The aim is to find the strain along [0001] under uniaxial stress that brings the minimum direct gap of In2AsP (P3m1) to 0.774 eV, within a tolerance of 0.005 eV. The calculations are carried out with HSE06@PBE in GPAW 26.7.0. The crystal structures were relaxed beforehand with PBEsol. The accessible settings are limited to -1.5, -1, -0.5 and 0 %, and the answer is therefore confined to these values.

The series began at −1 %, with a result of 0.852 eV. As the value is too high and the direction is not yet known, a second point was calculated at −1.5 %. The result was 0.886 eV. A linear estimate from the last two results places the target near +0.15 %. The run at 0 %, the closest setting available, gave 0.776 eV. The result agrees with the target of 0.774 eV within the tolerance, so no further runs are needed. The search took three runs.